Target: an elastic constant C12 of 80 GPa, within 5 GPa. Candidates: 11 crystals of four elements. Method: MACE-MPA-0+D3(BJ) in MACE 0.3.16, one candidate per run. Known values of the formation energy, from previous calculations, for all candidates:

| candidate | structure | formation energy (eV/atom) |
|---|---|---|
| CaCu2GeTe4 | I-4 | -0.27 |
| MgZnCd2O4 | P3m1 | -1.63 |
| BaTaSbO6 | F-43m | -2.54 |
| Al8Te2Se3S3 | P3m1 | -0.62 |
| LiLaSn2O6 | Fm-3m | -2.22 |
| Al3GaIn2N6 | P31m | -0.83 |
| Ca2TiSnO6 | P4/mmm | -2.82 |
| Mg2In2Te2S3 | P-3m1 | -0.85 |
| TiCd2SiO6 | Fm-3m | -2.24 |
| LaTaSn2O6 | R-3 | -2.51 |
| ScGa2InO6 | R3 | -2.40 |

The choice of the next candidate follows a trend from earlier results for crystals of four elements: where the formation energy is higher, the elastic constant C12 is mostly lower.

Run 1: ScGa2InO6, with an elastic constant C12 of 152 GPa. Above target, so the next candidate is Mg2In2Te2S3, with a higher formation energy of -0.85 eV/atom. It gives 28 GPa. Fitting a straight line to the last two points places the target near a formation energy of -1.50 eV/atom. MgZnCd2O4, with -1.63 eV/atom, is nearest among those left and yields 78 GPa. The crystal meets the criterion, so no further candidate is needed. Total: three runs.